## Finding the pressure that sets the lattice parameter a of HfPbO3 (cubic perovskite)

Question: at which pressure does the lattice parameter a of HfPbO3 (cubic perovskite) reach 4.1361 Å, within 0.0020 Å? We answer this with PBE calculations in VASP. Runs are only possible at 0, 2, 4 and 6 GPa.

At 0 GPa, the first calculation gives 4.1525 Å. So far the result is too high. From physics, pressure usually shortens the lattice parameters. The next setting is chosen on the side this points to. 4 GPa gives 4.1210 Å. The last two runs suggest, by a straight line, a setting of about 2.1 GPa. The closest we can use is 2 GPa. It gives 4.1364 Å. The result falls within the tolerance. The search is done, with three runs in total.